Among 12 crystals that contain magnesium, which one reaches a formation energy of −0.33 eV/atom, within 0.08 eV/atom? We calculate the formation energy with LDA in CP2K 2026.2, candidate by candidate. The following table lists the volume per atom of the candidates. All values come from earlier calculations.

| candidate | volume per atom (Å³) |
|---|---|
| Mg2MoN2F (P-6m2) | 11.21 |
| MgCdGe2O6 (R3) | 10.29 |
| MgZnO2 (R-3m) | 9.37 |
| MgBi2O6 (C2/m) | 13.52 |
| CaMg5N4 (C2) | 12.76 |
| MgCN2 (I-42d) | 13.22 |
| MgZnGaAgS4 (I-4) | 20.49 |
| MgSnAsP (I2_12_12_1) | 25.45 |
| Mg4SiSnO8 (F-43m) | 10.17 |
| Mg2Zn2CdO5 (Cm) | 12.35 |
| MgAl2GeC (P3m1) | 14.98 |
| MgI2 (P4/mmm) | 48.60 |

The trend holds within crystals that contain magnesium. Earlier results link a larger volume per atom to a higher formation energy in most cases. So the volume per atom guides the choice.

Starting with MgBi2O6, we obtain −1.13 eV/atom.

Too low. The next choice is MgSnAsP, whose volume per atom is larger, at 25.45 Å³. Its result is −0.28 eV/atom.

This crystal is the one sought. The search took two runs.